# Crystals that contain bromine: a search on band gap

Question: which of 10 crystals that contain bromine has a band gap of 1.344 eV, within 0.080 eV? We calculate the band gap one candidate at a time, using HSE06 in VASP 6.6.1. The crystal structures were relaxed beforehand with PBE. The mean atomic mass is already known for every candidate. It is listed below.

```
candidate            mean atomic mass (u)
CuBiBr4 (Cmmm)                         99
Cs3Sb2Br9 (P-3m1)                      97
NaScPBr (R3m)                          45
Na2CuBr2Cl (P3m1)                      51
Cs2PdBr4 (P4/mmm)                      99
Cs2InAgBr6 (Fm-3m)                     97
Cs2InCuBr6 (I4/mmm)                    92
CsScPBr (R3m)                          72
Cs2InBiBr6 (Fm-3m)                    107
Na5Br4Cl (I4/mmm)                      47
```

We pick candidates using earlier results for crystals that contain bromine. In that group, a higher mean atomic mass mostly means a smaller band gap. We start with CuBiBr4. The result is 1.817 eV. Since the value is too high, we look for a higher mean atomic mass. Cs2InBiBr6 has 107 u. It gives 1.303 eV. This crystal matches the target within the tolerance. The search is done.